### Which share of Sr replaced by Ca gives SrO (rock salt) the wanted entropy at 298 K

The question is at which share of Sr replaced by Ca the entropy at 298 K of SrO (rock salt) reaches 28.35 J/(K·mol of atoms), within 0.20 J/(K·mol of atoms). I answered it with PET-OMAD-S calculations in UPET 0.3.1. The available settings for runs are 0, 25, 50, 75 and 100 %, and no others.

Run one, at 25 %: 27.71 J/(K·mol of atoms).
Since the result is too low and a single run shows no direction, I ran 0 % next. It gives 28.22 J/(K·mol of atoms).
This lies within the tolerance of the target, which ends the search.